The question taken up next concerns ZrHf3O8 (Pmm2): which biaxial strain in the (001) plane gives it a density of 9.464 g/cm³, to within 0.020 g/cm³? It is settled by calculations with PBE in VASP. Calculations are available at -1.6, -0.8, 0, +0.8 and +1.6 % and at no other settings.

The first run, at +1.6 %, gives 9.003 g/cm³. So far the result is too low. It is known that stretching a crystal usually lowers its density, and this points the search toward 0 %. The value there is 9.239 g/cm³.

A linear estimate from the last two results puts the target near -1.53 %. The closest setting that can be used is -1.6 %, where the result is 9.471 g/cm³. That is close enough to the target of 9.464 g/cm³, so no further run is needed.